# Matching a target change in volume per atom within a set of silver-doped crystals

We search 11 silver-doped crystals for a change in volume per atom of 0.636 %, within 0.100 %, and calculate the change in volume per atom for one candidate at a time with PBEsol in VASP 6.6.1.

From earlier calculations, I already know the distance to the site's neighbours of every candidate:

<table>
<tr><th>candidate</th><th>crystal structure</th><th>defect</th><th>mean distance to neighbours (Å)</th></tr>
<tr><td>Ti2Cu</td><td>I4/mmm</td><td>Ag-doped, cell of 27 atoms</td><td>2.78</td></tr>
<tr><td>MgCd3O4</td><td>Amm2</td><td>Ag-doped, cell of 32 atoms</td><td>2.22</td></tr>
<tr><td>Cs2Mg2I3Br3</td><td>P-6m2</td><td>Ag-doped, cell of 30 atoms</td><td>2.84</td></tr>
<tr><td>TaWMo2</td><td>Heusler</td><td>Ag-doped, cell of 32 atoms</td><td>2.79</td></tr>
<tr><td>PaIr3</td><td>P4/mmm</td><td>Ag-doped, +2.4% biaxial strain in the (001) plane, cell of 32 atoms</td><td>2.91</td></tr>
<tr><td>Co</td><td>Fd-3m</td><td>Ag-doped, cell of 24 atoms</td><td>2.76</td></tr>
<tr><td>Pb2TeSe</td><td>R-3m</td><td>Ag-doped, cell of 28 atoms</td><td>2.95</td></tr>
<tr><td>MgZnSe2</td><td>I-42d</td><td>Ag-doped, cell of 32 atoms</td><td>2.58</td></tr>
<tr><td>KMgF3</td><td>cubic perovskite</td><td>Ag-doped, cell of 35 atoms</td><td>2.79</td></tr>
<tr><td>TiSiO4</td><td>P321</td><td>Ag-doped, cell of 36 atoms</td><td>2.02</td></tr>
<tr><td>PdSe2</td><td>Pa-3</td><td>Ag-doped, cell of 24 atoms</td><td>2.70</td></tr>
</table>

To choose the next candidate, I rely on earlier results for silver-doped crystals: those with a larger distance to the site's neighbours mostly have a smaller change in volume per atom.

We start with Ag-doped MgZnSe2, whose change in volume per atom comes out at −0.228 %. This is below the target, so we pick a crystal with a smaller distance to the site's neighbours next: Ag-doped MgCd3O4, with a distance to the site's neighbours of 2.22 Å. It gives 0.602 %. This matches 0.636 % within the tolerance, so the search ends here after two runs.